Matching a wanted mean nearest-neighbour distance among crystals that contain silver

Among 12 crystals that contain silver, one is sought whose mean nearest-neighbour distance is 2.9250 Å, within 0.0200 Å. Each candidate is calculated in turn, using PET-OMat-S in UPET 0.3.1. The mean atomic mass is already known for all candidates. It is given in the table below.

| candidate | structure | mean atomic mass (u) |
|---|---|---|
| AlCuAg | Pmmm | 66.1 |
| Ni2AgSi | Heusler | 63.3 |
| Al2Cu5Ag | R-3m | 59.9 |
| Ag3SbS3 | R3c | 77.4 |
| HfAg5Sn2 | Pmm2 | 119.4 |
| Ag2GePbTe4 | Ama2 | 125.7 |
| Zr2Ag | I4/mmm | 96.8 |
| NdFeAgSi3 | P-6m2 | 65.4 |
| Mn2ZnAg | P4/mmm | 70.8 |
| AgMo3 | Fm-3m | 98.9 |
| Ca3Ag3AsP2 | P-6 | 64.5 |
| Li2NiAg4Pt | R-3m | 87.4 |

For crystals that contain silver, a higher mean atomic mass mostly goes with a larger mean nearest-neighbour distance. The search uses this as a guide.

The first calculation is for Li2NiAg4Pt. Its mean nearest-neighbour distance is 2.6564 Å. The result is too low. The next candidate is HfAg5Sn2, with a higher mean atomic mass of 119.4 u. It gives 2.9783 Å. This lies above the target. A crystal with a lower mean atomic mass is tried next: AgMo3, at 98.9 u. The result is 2.7615 Å. No crystal met the target. The search rule and the computed values together suggest a mean atomic mass of 98.9 u to 119.4 u. Every untried candidate lies outside this range. In total, three runs were made. The closest result was 2.9783 Å, obtained for HfAg5Sn2.